A search was undertaken among 11 crystals of space group Cmmm for a Fermi velocity of 5.4 ×10⁵ m/s, within 0.1 ×10⁵ m/s. Candidates are treated individually, with PW91 in FLEUR. Structural relaxation had been carried out in advance with PBE, and the resulting geometries were used as given. The mean atomic mass of each candidate is already known and is listed in the following table.

| candidate | mean atomic mass (u) |
|---|---|
| TaMo3 | 117.2 |
| FeCoNi2 | 58.0 |
| TaNb | 136.9 |
| HfNb | 135.7 |
| FeCo | 57.4 |
| NbW | 138.4 |
| TiSi | 38.0 |
| FeCoPd2 | 81.9 |
| FeCoPt2 | 126.2 |
| NbMo3 | 95.2 |
| TaMo | 138.4 |

Earlier results for crystals of space group Cmmm show that those with a higher mean atomic mass mostly have a higher Fermi velocity, and this guides the choice of candidates. The first candidate is FeCoPt2, whose Fermi velocity comes out as 3.3 ×10⁵ m/s. Since the value falls short of the target, the next candidate was chosen with a higher mean atomic mass. This is NbW, at 138.4 u, and the result was 7.9 ×10⁵ m/s. A straight line through the last two results places the target at a mean atomic mass of about 131.8 u. Of the remaining candidates, HfNb comes nearest, at 135.7 u, and it gave 4.1 ×10⁵ m/s. As the value is too low, the search moved to a higher mean atomic mass, taking TaNb (136.9 u). The outcome was 5.4 ×10⁵ m/s. This identifies the crystal sought, and no further candidates need to be examined.